In this exercise, the elastic constant C12 of 10 crystals that contain tin is calculated candidate by candidate with PET-OMat-S+D3(BJ) in UPET, until one is found at 26 GPa within 1 GPa. For each candidate, the formation energy has already been calculated. The table gives these values.

| candidate | structure | formation energy (eV/atom) |
|---|---|---|
| TiSnSe2S2 | P3m1 | -0.814 |
| Zr3SnSe7S | P3m1 | -1.141 |
| Cs2SnPbCl6 | P4/m | -1.766 |
| K2SnBr6 | Fm-3m | -1.476 |
| TiSn2Se5S | P3m1 | -0.617 |
| HfSnS4 | P3m1 | -1.124 |
| PtSnS4 | P3m1 | -0.499 |
| Si6GeSn5 | P3m1 | 0.137 |
| Rb2SnBr6 | Fm-3m | -1.514 |
| GeSnSeS3 | P3m1 | -0.359 |

For crystals that contain tin, earlier results indicate that the elastic constant C12 is mostly higher where the formation energy is higher. The choice of candidate is guided accordingly. The first candidate is TiSn2Se5S. Its elastic constant C12 comes out as 32 GPa. Too high a value calls for a lower formation energy. The next candidate is TiSnSe2S2, at -0.814 eV/atom, and it yields 35 GPa. The result for TiSnSe2S2 has moved away from the target, contrary to the rule of thumb. Evidently the formation energy is not all that determines the outcome. The search continues. Since the value is too high, the next candidate should have a lower formation energy. We choose Zr3SnSe7S (-1.141 eV/atom), which gives 26 GPa. This meets the requirement, and the search is complete after three runs.